Here's the question: at which biaxial strain in the (001) plane does the volume per atom of Zr5HfC3N3 (Cm) reach 11.881 Å³, to within 0.030 Å³? We answer it with PET-MAD-S 1.6 calculations in UPET. Our options for the calculation are -3.6, -2.4, -1.2 and 0 %. Any answer has to be one of these.

Starting with 0 %, the result is 12.472 Å³.
So far the result is too high. We know that stretching a crystal usually gives it more volume. That points us to -2.4 %, which comes out at 12.062 Å³.
A straight line through the last two runs hits the target at about -3.5 %. The nearest available setting is -3.6 %, and there we get 11.864 Å³.
That is within the tolerance, so we stop.